At what biaxial strain in the (001) plane does the strain normal to the plane of Y2Mn2O7 (Fd-3m) reach 0.61 %, within 0.10 %? Calculations with PBEsol in VASP are used to answer this. Runs can be performed only at -1.5, -0.75, +0.75 and +1.5 %.

A first run at -1.5 % gives 1.19 %. Given that a crystal that is stretched in a plane usually gets thinner across it, a value that is too high points towards +0.75 %. The run at that setting gives -0.58 %. The straight line through the two most recent results meets the target at about -0.76 %. The nearest possible setting is -0.75 %, and it gives 0.59 %. That result lies within the tolerance, and the search is complete.